### Search of crystals that contain gallium for a wanted transverse speed of sound

The question was which of 15 crystals that contain gallium has a transverse speed of sound of 2.65 km/s, within 0.09 km/s. The transverse speed of sound was calculated with PBEsol in the unnamed plane-wave code, for one candidate at a time. Earlier calculations have already provided the mean nearest-neighbour distance of every candidate. These values are listed here:

```
candidate      structure  mean nearest-neighbour distance (Å)
Li3Al2GaO6          C2/m                                1.966
GaNi5As           P4/mmm                                2.362
Ga2HgSe2            C2/m                                2.700
AlGaBi2              R3m                                2.744
Sc5GaN6            P-62m                                2.070
Al2GaCu3S6          C2/m                                2.191
AlGa3InSb5           R3m                                2.665
GaAlSb2            I-42d                                2.652
AlGa2In3As2P4         Cm                                2.444
Sc6Ga2O            Fm-3m                                2.353
AlGaIn2S6             R3                                2.445
Y2GaInO6           P-6m2                                2.058
AlGa2In2As5        I-4m2                                2.498
Ga2GeTe            I-42d                                2.509
Al2GaAsP2             Cm                                2.379
```

For crystals that contain gallium, a larger mean nearest-neighbour distance has been found in earlier results to go mostly with a lower transverse speed of sound. The choice was guided by this.

1. First, GaNi5As was calculated, with a result of 3.11 km/s.
2. To bring the result down, AlGa2In2As5 was taken next, as its mean nearest-neighbour distance of 2.498 Å is larger. It gave 2.58 km/s.

With this value the target of 2.65 km/s is reached within the tolerance, and this crystal was taken as the answer after two runs.